We look for a crystal among 12 crystals that contain silicon with an effective hole mass of 0.66 mₑ. A result within 0.07 mₑ counts. Each candidate is calculated on its own with PBEsol in the unnamed plane-wave code.

Earlier calculations give the band gap for each candidate. They are listed in the table below.

```
candidate    structure  band gap (eV)
Cd2SiGeAsP3         P1            1.0
Si3GeO8           C2/m            3.9
Ti2SiGeO8           C2            4.1
Mg2SiGeP4          I-4            1.3
Si2N2O          Cmc2_1            4.9
Si8SnC3             Cm            0.3
ZrSi5N8           R-3m            1.5
CdSiP2           I-42d            1.2
Si3GeO8           Cmmm            3.9
MgSiN2           I-42d            3.4
ZrHfSi2S8        I-4m2            1.5
TiSiO4          I4_1md            1.6
```

The choice was guided by earlier results for crystals that contain silicon. In that group, those with a larger band gap mostly have a larger effective hole mass. The first candidate is Cd2SiGeAsP3. Its effective hole mass comes out as 0.19 mₑ. That value is too low. We move to a larger band gap and take TiSiO4, whose band gap is 1.6 eV. The result is 1.54 mₑ. A linear estimate from the last two results gives a band gap of about 1.2 eV. CdSiP2 is the closest of the remaining candidates, with 1.2 eV. It gives 0.26 mₑ. We draw a straight line through the last two results. It meets the target at a band gap of about 1.3 eV. The nearest remaining crystal is Mg2SiGeP4 (1.3 eV). Its result is 0.33 mₑ. The result is below the target. The next candidate should have a larger band gap. We choose ZrSi5N8, at 1.5 eV. It gives 0.63 mₑ. This result is within the tolerance, so the search is over. This is the crystal we wanted.